# Finding the biaxial strain in the (001) plane at which TaNbN2 (Imm2) reaches a target strain normal to the plane

Question: at which biaxial strain in the (001) plane does the strain normal to the plane of TaNbN2 (Imm2) reach 0.69 %, within 0.10 %? Calculations with PET-MAD-S 1.6 in UPET answer it. Runs are possible only at -3, -1.5, +1.5 and +3 %.

We start at +3 % and get -1.11 %. With the value too low, the search turns to +1.5 %, because a crystal that is stretched in a plane usually gets thinner across it. The run gives -0.60 %.

The direction is right, but the step is too short. At -1.5 %, the value becomes 0.73 %. This lies within the tolerance, so the search ends after three runs.